At which biaxial strain in its plane does the density of states near the Fermi level of TiSe2 (single layer) reach 0.13 states/eV per atom, within 0.01 states/eV per atom? We answer this with r2SCAN calculations in GPAW 26.7.0. Settings available for runs: -3, -1.5, 0 and +1.5 %. Intermediate values are not covered.

The search begins at 0 %, with a result of 0.18 states/eV per atom. The value is too high. With a single point the direction is unclear, so we try −3 %, which gives 0.26 states/eV per atom. A straight line through the two latest runs hits the target near +1.9 %, so the next run is at +1.5 %. It gives 0.13 states/eV per atom. This matches the target of 0.13 states/eV per atom within tolerance. The search stops after three runs.